The aim is to find the biaxial strain in the (001) plane at which Au2C2SN2O (Pm) has a minimum direct gap of 2.48 eV, within 0.01 eV. Each run is an r2SCAN+D4 calculation in VASP 6.6.1. Relaxation of the structures was done earlier, using HSE06+D3. Runs can only be done at 0, +1, +2 and +3 %.

At +3 %, the first value is 2.52 eV. The result of the first run, taken at an end of the available settings, is too high. This leaves the settings on one side only. With +1 %, the calculation gives 2.46 eV. Drawing a straight line through the last two results puts the target near +1.7 %. The next run is at +2 %, the nearest setting available, and gives 2.49 eV. That meets the target within the tolerance, so the search finishes with three runs.